Runs with PBEsol in VASP determine at which biaxial strain in the (110) plane the mean nearest-neighbour distance of CoSi2 (fluorite) equals 2.2782 Å, within 0.0020 Å. Our setup supports runs at -2.25, -1.5, -0.75 and 0 % only.

The search begins at 0 %, with a result of 2.3005 Å. Because stretching a crystal usually moves its atoms apart, a result that is too high points to -0.75 % as the next setting. That run gives 2.2890 Å. A straight line through the last two runs reaches the target at about -1.45 %. The nearest available setting is -1.5 %, which gives 2.2771 Å. This lies within the tolerance of the target, so the search ends here.